## Locating a specified maximum zone-centre phonon frequency without LO shift among crystals of space group I4/mmm

Candidates: 11 crystals of space group I4/mmm. The maximum zone-centre phonon frequency without LO shift of each is calculated in turn with r2SCAN in VASP until one reaches 158.8 cm⁻¹ within 30.0 cm⁻¹. Candidate volumes per atom from earlier calculations are tabulated below.

```json
[
  {"candidate": "YbPd2Pb2", "volume per atom (Å³)": 24.8},
  {"candidate": "Al2Ni", "volume per atom (Å³)": 13.0},
  {"candidate": "GaAu2", "volume per atom (Å³)": 17.1},
  {"candidate": "InAu2", "volume per atom (Å³)": 19.4},
  {"candidate": "AlAu2", "volume per atom (Å³)": 16.4},
  {"candidate": "CaPd2P2", "volume per atom (Å³)": 16.7},
  {"candidate": "AlCd2", "volume per atom (Å³)": 21.1},
  {"candidate": "Sn3Te2Se", "volume per atom (Å³)": 30.7},
  {"candidate": "Al2Mo", "volume per atom (Å³)": 15.2},
  {"candidate": "Rb2CaH4", "volume per atom (Å³)": 21.2},
  {"candidate": "SrO2", "volume per atom (Å³)": 14.0}
]
```

Within crystals of space group I4/mmm, earlier results link a larger volume per atom to a lower maximum zone-centre phonon frequency without LO shift in most cases. The selection relies on this. Candidate 1: SrO2. Result: 931.2 cm⁻¹. The last value is too high. Moving to a larger volume per atom, the next candidate is YbPd2Pb2, with 24.8 Å³. It gives 164.2 cm⁻¹. This is the crystal sought, and the search ends.